## Crystals of space group P-3m1 that contain silver: selection of a crystal with a given shear modulus

This search concerns 11 crystals of space group P-3m1 that contain silver, of which one with a shear modulus within 0.9 GPa of 17.5 GPa is to be found. Each candidate is evaluated separately in GPAW with PBEsol.

Earlier calculations provide the formation energy for every candidate, as shown below.

<table>
<tr><th>candidate</th><th>formation energy (eV/atom)</th></tr>
<tr><td>BaAg2S2</td><td>-0.896</td></tr>
<tr><td>InAg2Au</td><td>0.012</td></tr>
<tr><td>LiMg2Ag3</td><td>-0.231</td></tr>
<tr><td>CdAg2S2</td><td>-0.190</td></tr>
<tr><td>AlCu2Ag</td><td>-0.021</td></tr>
<tr><td>KAgCl2</td><td>-1.164</td></tr>
<tr><td>K2AgBr3</td><td>-1.344</td></tr>
<tr><td>Li2MgAg3</td><td>-0.203</td></tr>
<tr><td>CaAg2S2</td><td>-0.899</td></tr>
<tr><td>Ag2PbS2</td><td>-0.221</td></tr>
<tr><td>K2AgI3</td><td>-1.159</td></tr>
</table>

Among crystals of space group P-3m1 that contain silver, a higher formation energy has mostly been found together with a higher shear modulus in earlier results, and the search is guided accordingly.

Starting with LiMg2Ag3, a value of 25.1 GPa was obtained. To bring the value down, the search moved to a lower formation energy: BaAg2S2, with -0.896 eV/atom, gave 18.4 GPa. With this result inside the tolerance, the search among the crystals was concluded after two runs.